For CrPTe3 (C2/m), we look for the biaxial strain in the (001) plane that brings the mean nearest-neighbour distance to 2.5767 Å, within 0.0020 Å. Each setting is calculated with rev-vdW-DF2, using VASP 6.6.1. Possible runs are restricted to the settings -2, -1, 0, +1 and +2 %.

A first calculation at 0 % gives 2.5698 Å.

So far the result is too low. From physics we know that stretching a crystal usually moves its atoms apart. Following that, the next run is at +1 %, which gives 2.5780 Å. That is close enough to the target 2.5767 Å, and the search ends after two runs.